We look for the pressure at which TiPd4Ge (P-6m2) has a lattice parameter c of 5.510 Å. A result within 0.005 Å of this counts as a match. All runs use MACE-MPA-0 in MACE 0.3.16. We cannot choose any setting we like here. The only ones we can run are 0, 3, 6 and 9 GPa.

The search starts at 6 GPa, where the result is 5.435 Å.
Let us use what we know from physics. The current value is too low, and pressure usually shortens the lattice parameters. That points us toward 3 GPa, and the calculation gives 5.469 Å.
If we draw a straight line through the last two results, it meets the target at roughly -0.6 GPa. We take the closest available setting, 0 GPa, and get 5.508 Å.
Because this is within the tolerance, the search is finished after three runs.